Which of 14 crystals of space group Cm that contain selenium has a formation energy of -0.82 eV/atom, within 0.03 eV/atom? The formation energy is calculated with r2SCAN+rVV10 in the unnamed plane-wave code, one candidate at a time.

Values of volume per atom from earlier calculations are available for all candidates and are shown in the following table.

```json
[
  {"candidate": "Sc2TeSeS", "volume per atom (Å³)": 24.77},
  {"candidate": "TaFeSe4", "volume per atom (Å³)": 20.58},
  {"candidate": "WMoTeSe3", "volume per atom (Å³)": 21.96},
  {"candidate": "ZnBe3TeSe2S", "volume per atom (Å³)": 18.92},
  {"candidate": "Ge2Sb2Te4Se", "volume per atom (Å³)": 30.08},
  {"candidate": "Ge4TeSe2S", "volume per atom (Å³)": 24.30},
  {"candidate": "NbMoSe4", "volume per atom (Å³)": 21.19},
  {"candidate": "W3Te5Se", "volume per atom (Å³)": 25.14},
  {"candidate": "Sc2Ge2Te4Se", "volume per atom (Å³)": 27.81},
  {"candidate": "Bi3SbTe5Se", "volume per atom (Å³)": 33.52},
  {"candidate": "W2Mo2Te5Se2S", "volume per atom (Å³)": 23.47},
  {"candidate": "ZnBe3Te2SeS", "volume per atom (Å³)": 20.22},
  {"candidate": "PtSn2Se3S3", "volume per atom (Å³)": 23.21},
  {"candidate": "BiSb5Te6Se3", "volume per atom (Å³)": 31.33}
]
```

Within crystals of space group Cm that contain selenium, earlier results link a larger volume per atom to a higher formation energy in most cases. Candidates are chosen with this in mind.

The search begins with BiSb5Te6Se3, which gives -0.22 eV/atom.

Since the value is above the target, the next candidate has a smaller volume per atom: W3Te5Se at 25.14 Å³, giving -0.16 eV/atom.

Contrary to the rule of thumb, W3Te5Se lies further from the target than the previous candidate. The volume per atom evidently does not decide the outcome alone, and the search goes on. Since the value is above the target, the next candidate has a smaller volume per atom: ZnBe3Te2SeS at 20.22 Å³, giving -0.69 eV/atom.

A linear estimate from the last two results points to a volume per atom near 19.01 Å³. The closest remaining candidate is ZnBe3TeSe2S, at 18.92 Å³, with -0.81 eV/atom.

This value matches the target of -0.82 eV/atom within the tolerance, so the search ends with this crystal.